The question for MgZnCdO3 (Cm) is at which thickness of a film with (010) faces its minimum direct gap reaches 1.67 eV, within 0.02 eV. I am answering it with PBEsol calculations in the unnamed plane-wave code. Runs are possible only at 5, 6.6, 8.3 and 10 Å, so the answer has to come from these settings.

At 6.6 Å I get 1.52 eV. That is too low, but from one run I cannot yet say which way the setting should change. A second run at 8.3 Å gives 1.38 eV. The last step went the wrong way. The next run, at 5 Å on the opposite side, gives 1.67 eV. Since this is within the tolerance, no further runs were needed.